We look for the biaxial strain in the (0001) plane that brings the density of ZnHgS2 (R3m) to 6.146 g/cm³, allowing a deviation of 0.009 g/cm³. Each run uses Stillinger-Weber in LAMMPS 22 Jul 2025. Keep in mind that the crystal can be computed at 0, +1, +2 and +3 % only.

We start at +3 %. The result is 5.961 g/cm³.
The value so far is too low. Since stretching a crystal usually lowers its density, the next setting to try is +1 %, which gives 6.081 g/cm³.
The linear estimate from the last two runs is about -0.1 %. The closest setting we can use is 0 %, and there the result is 6.141 g/cm³.
This meets the target of 6.146 g/cm³ within the tolerance, and the search ends.

The table below lists every run described above, in the order in which it was made.

| strain (%) | density (g/cm³) |
|---|---|
| 3 | 5.961 |
| 1 | 6.081 |
| 0 | 6.141 |